The strain along [100] under uniaxial stress at which Ta5NbV2C8 (P2/m) reaches a target density

The question here is which strain along [100] under uniaxial stress gives Ta5NbV2C8 (P2/m) a density of 11.51 g/cm³, to within 0.01 g/cm³. Calculations with PBE, run in VASP 6.6.1, are used to answer it. We can perform runs at 0, +0.5, +1 and +1.5 %, but at no other settings.

At 0 %, the starting point, the calculation gives 11.54 g/cm³.

The present result is too high, and stretching a crystal usually lowers its density. This points to +0.5 % as the next setting. There the value comes out at 11.50 g/cm³.

That is within the tolerance, and no further run is needed.

An exact value of 11.51 g/cm³ would, by interpolation, lie at about +0.375 %.